The task is to find which of 10 films that contain hafnium has an ionisation energy of 7.8 eV, within 0.1 eV. The ionisation energy is calculated for one candidate at a time with PBEsol in GPAW 26.7.0.

The table below lists the band gap of every candidate, as known from earlier calculations.

| candidate | crystal structure | film | band gap (eV) |
|---|---|---|---|
| BaSrHf2O6(100) | I-42m | 8.7 Å | 3.6 |
| HfGeO4(001) | I4_1/a | 7.9 Å | 3.6 |
| HfTeO(11-20) | P3m1 | 8.8 Å | 1.1 |
| Hf3Sn3S10O2(110) | – | 8 Å, O at the surface | 0.8 |
| Hf5Se2O8(100) | – | 12 Å, Se at the surface | 0.3 |
| HfSiO4(110) | I4_1/amd | 4.7 Å | 4.0 |
| HfSiC2(11-20) | R3m | 9.9 Å | 0.8 |
| Hf2In2O7(010) | C2/m | 9.0 Å | 2.8 |
| Hf5S2O8(100) | – | 12 Å, S at the surface | 1.4 |
| HfTiSe4(110) | I4_1/amd | 9.3 Å | 0.8 |

In earlier results for films that contain hafnium, the ionisation energy has mostly been higher where the band gap is larger, so the band gap serves as a guide for picking candidates.

The search begins with Hf5S2O8(100), whose ionisation energy is 6.5 eV. Since the value is too low, we pick Hf2In2O7(010), whose band gap is larger at 2.8 eV. The calculation gives 7.1 eV. Too low, so we choose a larger band gap. The next candidate is BaSrHf2O6(100) (3.6 eV), which gives 5.9 eV. Here the rule of thumb fails: the result for BaSrHf2O6(100) lies further from the target. The band gap is only part of the picture, and the search continues. Since the value is too low, we pick HfSiO4(110), whose band gap is larger at 4.0 eV. The calculation gives 7.9 eV. Since this matches 7.8 eV within the tolerance, the search ends with this crystal.